Candidates: 10 films with (11-20) faces. Target ionisation energy: 5.66 eV, within 0.04 eV. Method: PBE+D3(BJ) in GPAW, one candidate at a time. The geometries are PBEsol-relaxed.

Known values of the band gap, from earlier calculations, are as follows:

\begin{tabular}{lrrr}
\hline
candidate & crystal structure & film & band gap (eV) \\
\hline
BiP(11-20) & R3m & 6.1 Å & 0.379 \\
GaTlAsP(11-20) & R3m & 8.3 Å & 0.878 \\
MgZn2CdS4(11-20) & P3m1 & 5.9 Å & 2.590 \\
CdSiP2(11-20) & R3m & 7.8 Å & 0.527 \\
SiGe2Pb(11-20) & R3m & 4.2 Å & 0.363 \\
MgCdTe2(11-20) & P3m1 & 9.1 Å & 2.113 \\
K2BrCl(11-20) & R-3m & 9.0 Å & 4.096 \\
Cd2AsCl(11-20) & R3m & 6.6 Å & 1.320 \\
GaAlAs2(11-20) & R3m & 18.0 Å & 0.886 \\
SnC(11-20) & wurtzite & 8.9 Å, H-capped & 2.345 \\
\hline
\end{tabular}

Among films with (11-20) faces, a larger band gap mostly goes with a higher ionisation energy. Earlier results show this. The choice of candidate follows it.

Candidate one is SiGe2Pb(11-20). Result: 4.60 eV. That is too low. The next candidate has a larger band gap: MgZn2CdS4(11-20), at 2.590 eV. It gives 6.13 eV. A straight line through the last two results puts the target at a band gap of about 1.906 eV. Of the remaining candidates, MgCdTe2(11-20) comes nearest, at 2.113 eV. It gives 5.64 eV. This is the crystal sought. The search ends after three runs.